Calculations with EAM in LAMMPS 22 Jul 2025 are used to find the pressure that brings the lattice parameter a of ZrW2Mo (P2/m) to 2.769 Å, within 0.003 Å. Calculations can be done at 0, 5, 10 and 20 GPa and at no other setting.

At 0 GPa, the first run gives 2.803 Å. It is known that pressure usually shortens the lattice parameters. With the current value too high, the search continues at 5 GPa, which yields 2.784 Å. By a linear estimate from the last two runs, the target lies at about 8.9 GPa. The next run is at 10 GPa, the nearest available setting, and gives 2.767 Å. The result lies close enough to 2.769 Å, so the search stops after three runs.